**The effective electron mass of crystals that contain germanium: a search for a target value**

Out of 14 crystals that contain germanium, we look for a crystal whose effective electron mass comes to 0.308 mₑ, allowing 0.010 mₑ. Its effective electron mass is computed candidate by candidate with vdW-DF-cx in SIESTA. It should be kept in mind that the geometries come from a prior relaxation with PBEsol.

Each candidate's band gap is available from earlier calculations, and the table that follows sets these values side by side.

| candidate | structure | band gap (eV) |
|---|---|---|
| TiGe2SnO6 | P4/mmm | 1.50 |
| Ge2SnN4 | Pm | 1.13 |
| Si3GeSn | Cm | 0.34 |
| GeO2 | P4_12_12 | 3.35 |
| SiGeO4 | C2/m | 2.78 |
| HfSi2Ge2Sn3O16 | Pmm2 | 1.55 |
| SiGeSn2O8 | I-4 | 1.47 |
| SiGe4SnN8 | Pm | 1.92 |
| MgGeN2 | Pna2_1 | 2.86 |
| Ge3Sn3N8 | R3 | 0.74 |
| SiGe5N8 | Pm | 2.55 |
| Zn2GeSnO6 | R3 | 1.42 |
| Cs2GePbI6 | Fm-3m | 0.72 |
| Si3Ge3N8 | R3 | 3.06 |

Among crystals that contain germanium, a larger band gap has mostly gone together with a larger effective electron mass in earlier results, and the search uses this to decide which candidate to try.

We start with TiGe2SnO6, for which the calculation gives 0.279 mₑ.

Being below the target, the result points toward a larger band gap, so we calculate HfSi2Ge2Sn3O16 (1.55 eV) and find 0.256 mₑ.

With HfSi2Ge2Sn3O16, the value moved away from the target rather than toward it. This shows that the band gap is not the only factor, and the search goes on. Because the last value is too low, the next candidate should have a larger band gap. SiGe4SnN8, at 1.92 eV, is chosen and yields 0.262 mₑ.

The result falls short of the target. We therefore choose SiGe5N8, with its larger band gap of 2.55 eV, and the calculation gives 0.305 mₑ.

This is within the tolerance around the target of 0.308 mₑ, so the crystal sought has been found.